## Screening crystals of space group R3m that contain sulfur for a prescribed effective hole mass

Among 10 crystals of space group R3m that contain sulfur, one is to be found whose effective hole mass equals 0.374 mₑ within a tolerance of 0.020 mₑ. The candidates are calculated one after another, with r2SCAN in the unnamed code.

The minimum direct gap of each candidate is known from earlier calculations and is listed in the table below.

| candidate | minimum direct gap (eV) |
|---|---|
| ZnBe3Te2S2 | 2.137 |
| Mg2Zn5Te6S | 1.178 |
| Mg4CdSe2S3 | 2.704 |
| Zn3HgSeS3 | 1.464 |
| Zn2Cd2SeS3 | 1.624 |
| Zn3CdSeS3 | 2.003 |
| TiZnCS | 1.347 |
| Zn5Cd2Te6S | 0.667 |
| ZnBeS2 | 3.864 |
| Zn2Cd3Te3S2 | 0.371 |

The selection is guided by earlier results for crystals of space group R3m that contain sulfur, in which a larger minimum direct gap mostly accompanies a larger effective hole mass.

The search is begun with Mg2Zn5Te6S, for which 0.297 mₑ is obtained.

A value below the target calls for a crystal with a larger minimum direct gap. The choice falls on Zn3HgSeS3 (1.464 eV), which yields 0.344 mₑ.

The linear estimate from the last two results is a minimum direct gap of about 1.647 eV. Since Zn2Cd2SeS3, at 1.624 eV, is the closest candidate remaining, it is calculated next, giving 0.370 mₑ.

The search is concluded here, as this crystal gives the required value.